Target for this search: an effective electron mass of 0.702 mₑ, within 0.030 mₑ, among 12 crystals that contain lanthanum. Candidates are calculated in turn with PBEsol in FLEUR.

Listed here is minimum direct gap for the candidates, as found in earlier calculations.

```
candidate  structure  minimum direct gap (eV)
LaLuO3          P3m1                    4.298
LaClO         P4/nmm                    3.923
LaScO3         P-6m2                    1.934
LaYTe3          P3m1                    0.977
RbLaS2          R-3m                    2.711
LaYSe3          P3m1                    1.621
LaLuMgO4        I4mm                    2.965
LaLuO3        P2_1/m                    4.032
NaLaO2          R-3m                    4.353
CsLaS2          R-3m                    2.508
KLaTe2          R-3m                    2.040
LaIn2SbO6      P-3m1                    2.300
```

Among crystals that contain lanthanum, a larger minimum direct gap has mostly gone with a larger effective electron mass in earlier results, and the choice here follows this. For the first candidate, LaIn2SbO6, the effective electron mass comes out at 0.660 mₑ. Since the result is too low, CsLaS2 is chosen next for its larger minimum direct gap of 2.508 eV, and it gives 0.566 mₑ. That is further from the target than before, so the minimum direct gap of CsLaS2 did not predict it well. The search continues. Since the result is too low, LaLuMgO4 is chosen next for its larger minimum direct gap of 2.965 eV, and it gives 0.546 mₑ. The result for LaLuMgO4 moved away from the target, against the rule of thumb, so minimum direct gap is not all that counts. The search goes on. Since the result is too low, LaClO is chosen next for its larger minimum direct gap of 3.923 eV, and it gives 0.723 mₑ. The search is complete after four runs, since this crystal meets the target.